The aim is to identify, from 9 crystals of space group C2/m, a crystal whose minimum direct gap equals 3.916 eV with a tolerance of 0.100 eV. Candidates are calculated one after another with HSE06@PBE in GPAW 26.7.0. All structures had been optimised with PBEsol before the present calculations. The mean atomic mass, already known for every candidate, is listed below.

| candidate | mean atomic mass (u) |
|---|---|
| Si3CO8 | 19 |
| Na2CaSnO4 | 34 |
| Mg2CdO3 | 35 |
| SnCS4 | 43 |
| Lu2Sn2O7 | 64 |
| Al2O3 | 20 |
| CaMgC2N4 | 18 |
| Sr2MgB2S6 | 38 |
| Al6GaInN8 | 29 |

Among crystals of space group C2/m, previous calculations show that a higher mean atomic mass generally accompanies a smaller minimum direct gap. The selection is informed by this correlation. Al6GaInN8 is calculated first and gives 4.421 eV. As this exceeds the target, a crystal with a higher mean atomic mass is chosen next: Mg2CdO3, with 35 u, which gives 3.932 eV. As this matches the target within the tolerance, the crystal sought has been found and the search terminates.